## Biaxial strain in the (010) plane required for a target volume per atom in NbMo3N4 (C2/m)

Search over biaxial strain in the (010) plane for NbMo3N4 (C2/m). Goal: volume per atom 10.34 Å³ ± 0.01 Å³. Each run uses PET-MAD-S 1.6 in UPET. The available settings are limited to -1, -0.5, 0, +0.5 and +1 %.

The search begins at 0 %, with a result of 10.22 Å³. The last result was too low. Given that stretching a crystal usually gives it more volume, +0.5 % is chosen next. It yields 10.28 Å³. By a linear estimate the target lies at about +1.00 %. The next run is at the nearest available setting, +1 %: 10.34 Å³. The target was 10.34 Å³. This result is within tolerance, and the search stops here.